GaBN2 (R3m): finding the pressure that gives the wanted lattice parameter a

Our target is a lattice parameter a of 2.86 Å for GaBN2 (R3m), within 0.01 Å. We vary the pressure and calculate each setting with MS2 in GPAW 26.7.0. At present the workflow accepts just the settings 0, 5, 10 and 20 GPa.

The first run, at 0 GPa, gives 2.90 Å. The last run leaves the value too high. It is known that pressure usually shortens the lattice parameters. Accordingly, the next run takes 5 GPa, giving 2.88 Å. A linear estimate from the last two runs puts the target near 10.0 GPa. We run the nearest available setting, 10 GPa, and get 2.86 Å. The result matches 2.86 Å within the tolerance, and the search stops after three runs.